The task is to find, among 13 crystals of two elements, a crystal whose maximum zone-centre phonon frequency without LO shift is 133 cm⁻¹ within 30 cm⁻¹. Each candidate is computed in turn with PBEsol in GPAW 26.7.0.

Earlier calculations give the following values of mean nearest-neighbour distance for the candidates.

| candidate | mean nearest-neighbour distance (Å) |
|---|---|
| SnO2 (P3_221) | 1.95 |
| LaCd (CsCl type) | 3.34 |
| Cr3Si (Fm-3m) | 2.45 |
| HgPb (WC type) | 3.29 |
| MnCo (CsCl type) | 2.44 |
| NaAs3 (R-3m) | 2.44 |
| Mg2Pt (antifluorite) | 2.69 |
| AlFe (CsCl type) | 2.47 |
| Al2Rh (P4/mmm) | 2.54 |
| YB6 (Pm-3m) | 1.82 |
| AgF (rock salt) | 2.44 |
| Au3Sn (I4/mmm) | 2.96 |
| Si5Sn3 (Cmm2) | 2.47 |

Here we rely on earlier results for crystals of two elements, in which a larger mean nearest-neighbour distance mostly goes together with a lower maximum zone-centre phonon frequency without LO shift.

1. For Cr3Si, the first candidate, the result is 390 cm⁻¹.
2. Too high, then. Next is Mg2Pt, whose mean nearest-neighbour distance of 2.69 Å is larger, and it yields 279 cm⁻¹.
3. A straight line through the last two results puts the target at a mean nearest-neighbour distance of about 3.01 Å. Of the remaining candidates, Au3Sn (2.96 Å) comes nearest and gives 128 cm⁻¹.

Since this crystal meets the target, the search is complete after three runs.